At which biaxial strain in the (111) plane does the minimum direct gap of SnO2 (Pa-3) come to 0.805 eV, within 0.020 eV? I tried to answer this with PBE calculations in VASP. The settings available to me were limited to -2, -1, 0, +1 and +2 %.

At 0 %, the result is 0.623 eV. Too low, but a single run does not show which way the value moves. A second run at −1 % gives 0.712 eV. Fitting a straight line to the last two runs points to about −2.0 %. The nearest setting, −2 %, gives 0.807 eV. That result lies within the tolerance, so three runs were all it took.